We seek the share of F replaced by Cl at which LiF (rock salt) has an effective electron mass of 0.516 mₑ, within 0.010 mₑ. The calculations use PBEsol in SIESTA. Only the following settings can be computed: 0, 25, 50, 75 and 100 %.

The search begins at 50 %. This gives 0.553 mₑ. The result exceeds the target. We need a second point to see the trend. At 100 %, the value is 0.427 mₑ. From the last two runs, a straight line gives about 65 %. We take 75 %, the nearest setting. It returns 0.523 mₑ. This is close enough. The search is complete after three runs.